Calculations with HISS in the unnamed code serve to find the shear strain between [110] and [001] that brings the band gap of MgO (rock salt) to 7.954 eV, to within 0.010 eV. Calculations are available only at 0, +1.8, +3.6 and +5.4 %, so the answer must be chosen from these settings.

Starting at +3.6 % gives 7.797 eV. With the value below the target and no slope available from one run, a second run is made at +5.4 %, giving 7.711 eV. A straight line through the two latest results gives about +0.3 % for the target. The nearest available setting, 0 %, yields 7.947 eV. This meets the target of 7.954 eV within the tolerance, and no further runs are needed.